This search covers 10 crystals of space group I4/mcm. The goal is a Debye temperature of 235.90 K, within 10.00 K. Candidates are calculated one at a time with PBEsol in VASP 6.6.1.

Previous calculations provide the mean nearest-neighbour distance for all candidates. They are listed in the following table.

```
candidate  mean nearest-neighbour distance (Å)
SrTe2                                   2.9983
Al5Cu                                   2.5729
WAs2                                    2.5600
Cs3MgCl5                                2.8292
Cr2B                                    2.1543
Ta2Ni                                   2.5424
In2Co                                   2.6494
KHF2                                    1.5453
InTlSe2                                 2.8165
In2Ir                                   2.7759
```

We know something about crystals of space group I4/mcm from earlier results. When their mean nearest-neighbour distance rises, their Debye temperature mostly falls. So a candidate with a larger mean nearest-neighbour distance likely has a lower Debye temperature. The first candidate is SrTe2. Its Debye temperature comes out as 198.38 K. We are below the target. Next is Cs3MgCl5, with a smaller mean nearest-neighbour distance of 2.8292 Å. Its result is 155.88 K. The result for Cs3MgCl5 moved away from the target. This goes against the rule of thumb. So the mean nearest-neighbour distance is not all that counts. We continue the search. We are below the target. Next is In2Co, with a smaller mean nearest-neighbour distance of 2.6494 Å. Its result is 288.50 K. A linear estimate from the last two results points to a mean nearest-neighbour distance near 2.7207 Å. The closest remaining candidate is In2Ir (2.7759 Å). The result is 242.42 K. The tolerance is met. We have found the crystal we were looking for.